Progress on adjusting strain along [100] under uniaxial stress to bring the volume per atom of HfNb3O8 (Cmmm) to a target value

The question for HfNb3O8 (Cmmm) is at which strain along [100] under uniaxial stress its volume per atom reaches 11.864 Å³, within 0.007 Å³. We answer it with PBEsol calculations in VASP 6.6.1. The calculations can be done at -0.8, 0, +0.8 and +1.6 % and at no other settings.

Our first calculation was done at −0.8 %. It gives 11.825 Å³. Our current value was too low. Physics helps here: stretching a crystal usually gives it more volume. That fixes the side of the next setting, 0 %, and the run there gave 11.867 Å³.

This lies close enough to the target value of 11.864 Å³, so no further runs are needed. Between the runs, an interpolation suggests that 11.864 Å³ would be hit at about −0.057 %.